# Matching a wanted band gap within crystals that contain gallium

Among 11 crystals that contain gallium, we look for a band gap of 0.445 eV within 0.070 eV, calculating one candidate after another with PBEsol in GPAW. Structures used here come from earlier relaxations with r2SCAN. We start from the mean atomic mass of each candidate, already available and shown below.

| candidate | mean atomic mass (u) |
|---|---|
| Al2Ga4Sb3As3 (P3m1) | 77 |
| AlGaIn2O6 (Cm) | 42 |
| GaIn2SbAs2 (I-4m2) | 95 |
| Ga2In3Tl3C6 (Pm) | 84 |
| AlGa5As2P4 (P3m1) | 54 |
| GaCu2AgSe4 (I-42m) | 78 |
| AlGaIn2P4 (Cm) | 56 |
| Lu2Ga8Cu (P4/mmm) | 88 |
| Al2GaInSb4 (P1) | 91 |
| AlGaIn4N6 (Cm) | 53 |
| YGaO3 (R3c) | 41 |

For crystals that contain gallium, earlier results link a higher mean atomic mass to a smaller band gap in most cases. Candidates are picked with this in mind.

First, Al2Ga4Sb3As3: the result is 0.000 eV. To raise the value, the next candidate has a lower mean atomic mass. This is AlGa5As2P4 at 54 u, giving 0.440 eV. The result is close enough to 0.445 eV, and this crystal completes the search.